Finding the pressure that gives BaTiO3 (R3m) a chosen minimum direct gap

The task was to set the pressure so that BaTiO3 (R3m) had a minimum direct gap of 2.00 eV, within 0.02 eV. Calculations with PBEsol+SOC in GPAW 26.7.0 answered it. The crystal structures had been relaxed with PBEsol before these calculations. We could run the calculations at 0, 2.5, 5 and 7.5 GPa and at no other settings.

The search began at 0 GPa, which gave 2.48 eV. The first run had used the setting at one end of the range. Its result was too high. Only settings on one side were left. The next was 2.5 GPa. It gave 2.29 eV. Still short of the target, but in the right direction. We continued to 5 GPa, which gave 2.11 eV. A linear estimate put the target at about 6.5 GPa. The next run used 7.5 GPa, the nearest setting. Result: 1.99 eV. The target was 2.00 eV, and this result fell within the tolerance. The search ended.